### Selection of a crystal by transverse speed of sound from crystals of three elements

The target was a transverse speed of sound of 2.5 km/s, within 0.1 km/s, among 13 crystals of three elements. Calculations used PBEsol in VASP, one candidate at a time. Each candidate's mean nearest-neighbour distance, as obtained in earlier calculations, is given in the following table.

| candidate | mean nearest-neighbour distance (Å) |
|---|---|
| CaCd3O4 (Pm-3m) | 2.36 |
| Ca5Se4S (Immm) | 2.89 |
| TaVC2 (P-3m1) | 2.16 |
| AlInO3 (R3m) | 1.94 |
| BeAgSb (P6_3mc) | 2.46 |
| Ti2Al3Co (P4mm) | 2.60 |
| MgZnF4 (I4_1md) | 2.00 |
| AlIn2As3 (Imm2) | 2.52 |
| Lu3InP (Pm-3m) | 2.73 |
| TaV2W (Heusler) | 2.67 |
| AlFe2Mo (Heusler) | 2.50 |
| YSc3Sb4 (Pm-3m) | 2.95 |
| CdAuSn2 (P-3m1) | 2.82 |

The choice of candidates followed a trend seen in earlier results for crystals of three elements: where the mean nearest-neighbour distance was larger, the transverse speed of sound was mostly lower.

First, CaCd3O4 was calculated. Its transverse speed of sound came out as 2.9 km/s. The result lay above the target. The next candidate, AlIn2As3, had a larger mean nearest-neighbour distance (2.52 Å) and gave 2.5 km/s. This was the crystal sought, and the search for 2.5 km/s ended after two runs.